Selecting from point defects in crystals that contain oxygen by change in volume per atom

Which of 15 point defects in crystals that contain oxygen has a change in volume per atom of 3.76 %, within 0.20 %? We calculate the change in volume per atom for one candidate at a time, with MACE-MPA-0 in MACE 0.3.16. Earlier calculations give the distance to the site's neighbours of each candidate. The table lists them.

\begin{tabular}{lrrr}
\hline
candidate & crystal structure & defect & mean distance to neighbours (Å) \\
\hline
ZrHfGe2O8 & I-4 & Al-doped, cell of 24 atoms & 1.818 \\
Al3GaO6 & R3 & 16.7\% Si & 1.841 \\
TaNbO5 & Immm & Ti-doped, cell of 28 atoms & 1.956 \\
Cu7AgO4 & P2/m & Cl-doped, cell of 24 atoms & 2.505 \\
LaLuO3 & P3m1 & Sc-doped, cell of 30 atoms & 2.057 \\
K2BiSbO6 & R3 & Ru-doped, cell of 40 atoms & 1.961 \\
NaLiTaNbO6 & R3 & Pb-doped, cell of 40 atoms & 2.559 \\
AlH6ClO4 & C2/c & I-doped, cell of 48 atoms & 2.511 \\
MgZn2CdO4 & Pm & Au-doped, cell of 32 atoms & 2.390 \\
Ta2O5 & Pmmn & 5\% N & 1.888 \\
BaPbO3 & Imma & 8.33\% N & 2.221 \\
WMoO6 & P4mm & 8.33\% P, +1.5\% biaxial strain in the (001) plane & 2.304 \\
Sc2O3 & P-3m1 & 5.56\% N & 2.369 \\
HfSiO4 & I4\_1/amd & 25\% Al & 1.758 \\
La2ScInO6 & P2\_1/c & Zr-doped, cell of 40 atoms & 2.120 \\
\hline
\end{tabular}

We draw on earlier results for point defects in crystals that contain oxygen. In these, a larger distance to the site's neighbours mostly means a larger change in volume per atom. That steers the choice.

Sc-doped LaLuO3 goes first. It gives -0.21 %. This is too low. So we pick a crystal with a larger distance to the site's neighbours: Cl-doped Cu7AgO4, with 2.505 Å. It gives 3.72 %. This crystal fits the target of 3.76 %. We end the search here.